The aim was to find the biaxial strain in the (100) plane at which the in-plane stress of Sr3HfTi2O9 (P4/mmm) reached 1.5 GPa, within 0.4 GPa. This was determined by calculations with SevenNet-0 in SevenNet 0.13.0. At no setting other than -1, -0.5, +0.5 and +1 % was a run possible.

A first calculation at −0.5 % yielded −1.8 GPa. It was known that more stretching needs more tensile stress. As the value was too low, +0.5 % was chosen next, and it gave 1.7 GPa. With this value inside the tolerance, the search was complete after two runs.